Using VASP with r2SCAN, runs at several settings were made to find the biaxial strain in the (0001) plane at which the volume per atom of ScAl3C3 (P6_3/mmc) is 11.71 Å³, within 0.02 Å³. Only the settings 0, +0.75, +1.5 and +2.25 % were available for the runs.

Starting at 0 %, the calculation returns 11.58 Å³.

Physics gives a clear hint here: stretching a crystal usually gives it more volume. With the value too low, the next setting to try was +1.5 %, and it produced 11.86 Å³.

A linear estimate from the last two runs puts the target near +0.70 %, so I chose the nearest available setting, +0.75 %, where the result is 11.72 Å³.

That is within the tolerance, so this run concluded the search.